We want the biaxial strain in the (001) plane at which RbMg2AsSe (I-4m2) has a volume per atom of 29.903 Å³, give or take 0.040 Å³, and find it with PET-OMAD-S+D3(BJ) in UPET. The runs are restricted to -1.5, -1, -0.5 and 0 %. No other settings can be used.

The first run, at -0.5 %, gives 30.412 Å³.

So far the result is too high, and we know that stretching a crystal usually gives it more volume. That points to -1 % as the next setting. It gives 30.168 Å³.

A linear estimate from the last two runs gives about -1.54 %. The nearest setting we can use is -1.5 %, and it yields 29.925 Å³.

That is within the tolerance, and the search is complete.